# Setting the minimum direct gap of MgZnCdHg3Te6 (P1) by variation of strain along [010] under uniaxial stress

For MgZnCdHg3Te6 (P1), the strain along [010] under uniaxial stress is varied until the minimum direct gap comes to 0.49 eV within 0.01 eV. Method: r2SCAN, program: VASP. No settings other than 0, +1.2, +2.4 and +3.6 % can be run.

Run 1, at 0 %: 0.57 eV. +2.4 % was chosen next, because the first run, made at one end of the range, had given a value that was too high and left settings on only one side. It gave 0.48 eV. This meets the target of 0.49 eV within the tolerance. No further runs were made. Interpolation between the runs puts the exact value of 0.49 eV at about +2.13 %.